Searching point defects in crystals that contain indium for a target substitution energy

This search goes through 17 point defects in crystals that contain indium looking for a substitution energy of 0.920 eV within 0.100 eV. The substitution energy of each candidate comes from a separate LDA calculation in CP2K 2026.2. The table below lists the distance to the site's neighbours of each candidate, taken from earlier calculations.

```
candidate	crystal structure	defect	mean distance to neighbours (Å)
GaIn2SbAs2	P3m1	Zn-doped, cell of 24 atoms	2.49
In2SeS	R3m	P-doped, cell of 32 atoms	2.49
AlInP2	R3m	Hg-doped, cell of 28 atoms	2.49
Al5InN6	Cm	B-doped, cell of 24 atoms	1.69
AlIn3BiAs3	Amm2	Se-doped, cell of 32 atoms	2.67
AlIn2Sb2As	P3m1	Mg-doped, +2% biaxial strain in the (0001) plane, cell of 24 atoms	2.73
GaIn5As5P	P3m1	S-doped, cell of 36 atoms	2.61
In3SbAsP	Pm	Si-doped, cell of 24 atoms	2.53
GaIn2P3	P3m1	Cd-doped, cell of 24 atoms	2.48
GaIn3Se2S2	P3m1	Te-doped, cell of 32 atoms	2.75
GaIn2SeS3	P3m1	Cd-doped, cell of 28 atoms	2.67
InAs	rock salt	Ge-doped, cell of 32 atoms	2.85
In3AsPN	P3m1	C-doped, cell of 24 atoms	2.16
Al3InO6	R3	Sn-doped, cell of 40 atoms	2.04
InTe	rock salt	Pb-doped, cell of 32 atoms	3.11
In2SnBi2	C2/m	Cd-doped, cell of 30 atoms	2.95
GaInSbP	P3m1	Cd-doped, cell of 36 atoms	2.64
```

In earlier results for point defects in crystals that contain indium, the substitution energy was mostly lower where the distance to the site's neighbours was larger. We use that to pick the next candidate. We start with Cd-doped GaIn2SeS3, which gives −0.609 eV. The result is below the target. Next is Cd-doped GaIn2P3, whose distance to the site's neighbours is smaller at 2.48 Å, and it comes out at 0.980 eV. This crystal meets the target within the tolerance. The search took two runs in total.